### Locating the pressure at which Ba3Sn2Te7 (I4/mmm) attains a target volume per atom

We determine the pressure at which the volume per atom of Ba3Sn2Te7 (I4/mmm) reaches 34.33 Å³ to within 0.10 Å³, using PBEsol calculations in the unnamed plane-wave code. No settings other than 0, 0.5, 1 and 2 GPa were included in the calculations.

The first calculation, at 0 GPa, gives 36.20 Å³. The present value is too high. Because pressure lowers the volume per atom, the appropriate next setting is 0.5 GPa, and this yields 35.67 Å³. A linear estimate from the two latest runs gives approximately 1.76 GPa. Running at the nearest available setting, 2 GPa, yields 34.27 Å³. As this matches 34.33 Å³ within the tolerance, the procedure is complete after three runs.